A prescribed volume per atom for GaBP2 (R3m) and the share of Ga replaced by Al required to reach it

For GaBP2 (R3m), the share of Ga replaced by Al is sought at which the volume per atom amounts to 16.087 Å³, with a tolerance of 0.004 Å³. Calculations with PBE in VASP serve to find it. The settings open to calculation are restricted to 0, 33.3, 66.7 and 100 %.

A value of 16.173 Å³ results from the first run, at 100 %. A value that is too high was obtained in the first run, which used the end point of the range of settings. The remaining settings all lie on one side of it, and 66.7 % is taken next. It gives 16.144 Å³. From a straight line through the two most recent results, the target is expected at about 1 %. At 0 %, the closest setting available, 16.086 Å³ is obtained. This value lies within the tolerance of the target, so the search is concluded after three runs.